# Screening point defects in crystals that contain chlorine for a given maximum gap near the Fermi level

The aim is to find which of 10 point defects in crystals that contain chlorine has a maximum gap near the Fermi level of 0.85 eV, within 0.10 eV. The maximum gap near the Fermi level is calculated with PBEsol in GPAW, one candidate at a time.

For each candidate, the distance to the site's neighbours has already been calculated. These values are given in the table that follows.

| candidate | crystal structure | defect | mean distance to neighbours (Å) |
|---|---|---|---|
| Cs2ReCl6 | Fm-3m | Ga-doped, cell of 36 atoms | 2.390 |
| Cs2NaAlCl6 | Fm-3m | Cu-doped, cell of 40 atoms | 2.908 |
| BaSrCl4 | P4/mmm | 25% Cs | 3.319 |
| Ba2BrClF2 | P4mm | O-doped, cell of 24 atoms | 3.072 |
| KCl | rock salt | 6.25% O | 2.950 |
| InCl3 | – | Ti-doped, sheet, cell of 32 atoms | 2.404 |
| CoCl2 | – | 14.3% Li, sheet | 2.466 |
| LiCl | R-3m | Zn-doped, +1% biaxial strain in the (111) plane, cell of 32 atoms | 2.669 |
| CsICl2 | R-3m | Te-doped, cell of 32 atoms | 2.557 |
| Ca2Br3Cl | Pm | Cu-doped, cell of 24 atoms | 2.596 |

Earlier results for point defects in crystals that contain chlorine indicate that the distance to the site's neighbours and the maximum gap near the Fermi level mostly rise together. Candidates with a larger distance to the site's neighbours are therefore expected to have a larger maximum gap near the Fermi level.

1. The first calculation is made for Cu-doped Ca2Br3Cl and yields 3.36 eV.
2. The value exceeds the target. The next choice is Ga-doped Cs2ReCl6, which has a smaller distance to the site's neighbours of 2.390 Å, and the calculation gives 0.78 eV.

That result is within the tolerance, so this is the crystal that was sought.